## HgCdTe2 (P3m1): setting the volume per atom by way of the strain along [11-20] under uniaxial stress

Here the task is to find which strain along [11-20] under uniaxial stress gives HgCdTe2 (P3m1) a volume per atom of 35.19 Å³, within 0.02 Å³, and r2SCAN calculations in VASP 6.6.1 do the work. We're limited here, because the only settings available for a run are -3, -2, -1 and 0 %.

We start at -3 %, which gives 35.07 Å³. What we have so far is too low. Physics helps here: stretching a crystal usually gives it more volume. Following that, the next setting is -2 %, and it gives 35.20 Å³. That is within the tolerance of the target, so the search stops here.